Finding the biaxial strain in the (001) plane that gives Ba4Zn2Bi2AsP (Cm) a set density

At which biaxial strain in the (001) plane does the density of Ba4Zn2Bi2AsP (Cm) come to 5.95 g/cm³? We accept results within 0.02 g/cm³. The calculations use PBE in Quantum ESPRESSO. Only the following settings are possible for the runs: -1.5, 0, +1.5 and +3 %.

The first run is at 0 %. It gives 5.83 g/cm³. The result was too low, so the setting had to change. From physics, stretching a crystal usually lowers its density. This points to -1.5 %, which gave 5.94 g/cm³. This is within the tolerance, and the search is finished.